Here 10 crystals that contain cadmium are screened for an effective electron mass of 0.088 mₑ, within 0.009 mₑ. The effective electron mass of each candidate is computed separately with PBEsol in Quantum ESPRESSO 7.5. Earlier calculations provide the minimum direct gap of the candidates. The following table summarises them.

| candidate | structure | minimum direct gap (eV) |
|---|---|---|
| ZnCd3Se2S2 | Cmm2 | 0.8 |
| Mg2Cd2TeSeS2 | Amm2 | 1.0 |
| MgCd2Te2Se | P3m1 | 0.8 |
| Cd2SiGeN4 | P2_1 | 1.7 |
| Zn4CdS5 | I-4m2 | 1.7 |
| ZnAl4CdO8 | F-43m | 3.2 |
| CdSnPbCl6 | P312 | 1.7 |
| ZnGa4CdO8 | F-43m | 2.0 |
| Mg3Cd2O5 | I4/mmm | 2.1 |
| In4CdP4Se | R3m | 0.4 |

Within crystals that contain cadmium, earlier results show a trend. Those whose minimum direct gap is larger mostly have an effective electron mass that is larger. This trend guides which candidate is taken next. Beginning with ZnAl4CdO8, the calculated effective electron mass is 0.324 mₑ. Since the result lies above the target, a crystal with a smaller minimum direct gap is taken next: Mg2Cd2TeSeS2, at 1.0 eV, which gives 0.156 mₑ. The result is above the target. The next candidate, In4CdP4Se, has a smaller minimum direct gap of 0.4 eV and gives 0.040 mₑ. Being below the target, this calls for a candidate with a larger minimum direct gap. ZnCd3Se2S2, at 0.8 eV, gives 0.087 mₑ. This crystal is therefore the one that was sought.